The question was at which biaxial strain in the (001) plane the mean nearest-neighbour distance of HfTiSiGe (Pm) reached 2.5399 Å, within 0.0020 Å. It was answered with MACE-MPA-0 calculations in MACE 0.3.16. Runs were available for -3, -2, -1 and 0 %, and only for these.

At 0 %, the starting point, the result was 2.5706 Å. The result up to this point was too high, and stretching a crystal usually moves its atoms apart. The search accordingly moved to −2 %, where the value was 2.5385 Å. This lay close enough to 2.5399 Å, and the search was ended after two runs.